### Which of the crystals that contain lithium has the band gap we want?

Our task is to find, among 15 crystals that contain lithium, a crystal whose band gap is 3.405 eV, within 0.300 eV. We use G0W0@PBE in VASP and calculate one candidate after another. A different method, LDA, was used earlier to relax the crystal structures. Here is the mean atomic mass of each candidate, which is already known:

```
candidate   structure  mean atomic mass (u)
NaLiNb2O6          R3                 31.17
LiGaO2       P6_3/mmc                 27.17
NaLiTaVO6          R3                 35.78
LiAlTe2          R-3m                 72.28
Li2TaNbO6          R3                 38.37
LiBeAs         P4/nmm                 30.29
NaLiTaNbO6         R3                 39.98
LiF         rock salt                 12.97
Li2TaVO6           R3                 34.18
LiAlSe2          R-3m                 47.97
NaLiO        P6_3/mmc                 15.31
CsLiO        P6_3/mmc                 51.95
LiAlO2           R-3m                 16.48
LiInO2       P6_3/mmc                 38.44
Li2ICl           R-3m                 44.06
```

We can use a trend seen in earlier results for crystals that contain lithium. Those with a higher mean atomic mass mostly have a smaller band gap, which tells us where to look. First we calculate LiAlO2 and get a band gap of 9.687 eV. To bring the value down, we go to a crystal with a higher mean atomic mass: Li2ICl, at 44.06 u. This gives 5.261 eV. With a straight line through the last two results, the target should be at a mean atomic mass of about 55.63 u. Nearest to that among the rest is CsLiO, at 51.95 u, which gives 3.225 eV. So this is the crystal we were looking for, and the search stops here after three runs.